To find the share of Ta replaced by Nb at which the longitudinal speed of sound of Ta (bcc) comes to 3.530 km/s (within 0.050 km/s), I did a series of PET-OMAD-S calculations with UPET. The setup allows runs at 0, 25, 50, 75 and 100 %, but not at any other setting.

The first run, at 75 %, gave 4.087 km/s. Since the value was too high and a single run gives no direction, I tried 50 % next and got 3.800 km/s.

Going by a straight line through the last two points, about 26 % should hit the target. The nearest setting, 25 %, gave 3.650 km/s. A linear estimate from the last two runs gives about 5 %. Running at 0 %, the nearest setting available, gave 3.528 km/s. With that, the target of 3.530 km/s is met within the tolerance, and the search is done.